I looked among 14 films that contain yttrium for an ionisation energy of 3.477 eV, within 0.100 eV. The ionisation energy was calculated for one candidate after another, with PBEsol in Quantum ESPRESSO 7.5.

The following table shows, for every candidate, the band gap known from earlier calculations.

| candidate | crystal structure | film | band gap (eV) |
|---|---|---|---|
| YZnPO(11-20) | R-3m | 5.8 Å | 1.2 |
| RbYCdAs2(010) | Cmc2_1 | 7.5 Å | 0.5 |
| Y2Sc4Ga3N9(10-10) | – | 8 Å, Y at the surface | 1.0 |
| YScAlN3(11-20) | P3m1 | 4.8 Å | 0.6 |
| YF3(10-10) | P-3m1 | 13.6 Å | 7.2 |
| YAuO2(10-10) | P6_3/mmc | 6.1 Å | 2.8 |
| Y2Si2O7(010) | P2_1/c | 16.2 Å | 4.2 |
| YScN2(010) | C2/m | 9.9 Å | 0.6 |
| YSc2InN4(100) | I-4m2 | 6.9 Å | 0.9 |
| Y2O3(11-20) | P-3m1 | 3.6 Å | 2.8 |
| Y2AlGaN4(010) | Cm | 5.2 Å | 1.2 |
| Y3Si2I(11-20) | P-3m1 | 4.1 Å | 0.4 |
| LiYS2(11-20) | R-3m | 3.9 Å | 3.0 |
| Y2SeC(11-20) | – | 7 Å, Se at the surface | 0.7 |

For films that contain yttrium, earlier results indicate that a larger band gap mostly goes with a higher ionisation energy, and I chose the candidates with this in mind.

1. For the first candidate, YF3(10-10), the ionisation energy is 8.960 eV.
2. That is too high, so I turned next to a crystal with a smaller band gap: YScAlN3(11-20), whose band gap is 0.6 eV. It gives 3.482 eV.

I therefore take this crystal as the answer to the search, after two runs in total.